## Search among films that contain sulfur for a target ionisation energy

Sought: a crystal among 13 films that contain sulfur whose ionisation energy is 4.97 eV, within 0.04 eV. The ionisation energy is obtained with PBEsol in VASP 6.6.1, for one candidate at a time. Values of the band gap from earlier calculations are given below for all candidates.

| candidate | crystal structure | film | band gap (eV) |
|---|---|---|---|
| Mg3Hg2SeS4(11-20) | R3m | 6.2 Å | 1.718 |
| Ga2CS(11-20) | R3m | 8.8 Å | 0.741 |
| Zn5Te3S2(11-20) | R3m | 4.1 Å | 2.608 |
| Pb6SeS5(10-10) | P-3m1 | 7.3 Å | 0.903 |
| GaInS3(11-20) | R3c | 6.4 Å | 1.108 |
| ZnCd4Se2S3(100) | Imm2 | 6.2 Å | 1.747 |
| MgCd3S4(010) | P2_1/m | 3.8 Å | 1.225 |
| SnS(010) | Pnma | 8.1 Å | 1.072 |
| KNa2SbS4(001) | I-42m | 7.8 Å | 2.369 |
| Bi3SbTe3S3(010) | Cm | 4.2 Å | 1.682 |
| AlAgS2(110) | I-42d | 4.0 Å | 2.684 |
| Hg3SeS2(100) | I-4m2 | 8.4 Å | 0.623 |
| Zn2CdSeS2(11-20) | P3m1 | 5.9 Å | 2.009 |

A trend known from earlier results for films that contain sulfur was used: a larger band gap mostly goes with a higher ionisation energy. The calculation for the first candidate, Pb6SeS5(10-10), yields 5.11 eV. The last value lies above the target. Moving to a smaller band gap, Ga2CS(11-20) (0.741 eV) is calculated, and 5.00 eV is obtained. The target of 4.97 eV is matched within the tolerance by this crystal, and the search was closed after two runs.